The task is to find which of 9 crystals that contain sulfur has an effective hole mass of 0.97 mₑ, within 0.02 mₑ. The effective hole mass is calculated for one candidate at a time with HLE17 in VASP 6.6.1. All calculations start from geometries relaxed with r2SCAN. The candidates and their band gap, as obtained in earlier calculations, are as follows.

```
candidate        band gap (eV)
K2GaInS4 (I-4)            2.89
Na2GaInS4 (I-4)           3.05
GaInAu2S4 (I-4)           0.55
Li2GaInS4 (I-4)           3.35
Ga2CuAuS4 (I-4)           1.25
MgZnHgS3 (P3m1)           1.78
In2CuAuS4 (I-4)           0.59
Ca2MgS3 (P-3m1)           3.34
AuCSN (R3m)               2.26
```

Among crystals that contain sulfur, a larger band gap has in earlier results mostly gone with a larger effective hole mass, and the selection is made accordingly.

1. First, In2CuAuS4 was calculated, giving 0.42 mₑ.
2. The value lies below the target. The next calculation was for Na2GaInS4, which has a larger band gap (3.05 eV), and the result was 0.97 mₑ.

This identifies the crystal in question, and no further candidates were examined.